**Identifying, among crystals that contain selenium, a crystal with a given minimum direct gap**

To find which of 8 crystals that contain selenium reaches a minimum direct gap of 0.87 eV to within 0.01 eV, candidates were calculated in turn using PBEsol+D3(BJ) as implemented in GPAW 26.7.0. The atomic positions and cell shapes had been optimized beforehand with r2SCAN+D3(BJ). The following table lists the candidates with their previously known mean atomic masses.

```
candidate,structure,mean atomic mass (u)
Al8Te2Se3S3,Cm,50.26
H3SeC4,P2_1/c,16.25
Bi2Se2O,P4/nmm,118.38
Sn2SeS3,P3m1,68.76
SnSe2,CdI2 type,92.22
GaSe,P6_3mc,74.35
SiSe2,CdI2 type,62.01
H2Se6C7,P-1,37.33
```

In earlier results for crystals that contain selenium, the minimum direct gap mostly falls as the mean atomic mass rises, and this relation guided which candidate came next. For Sn2SeS3, the first crystal calculated, the minimum direct gap is 1.09 eV. Since the value exceeds the target, the next candidate is GaSe, whose mean atomic mass is higher at 74.35 u. Its result is 0.87 eV. This crystal is therefore the one that was sought, and the search ended there.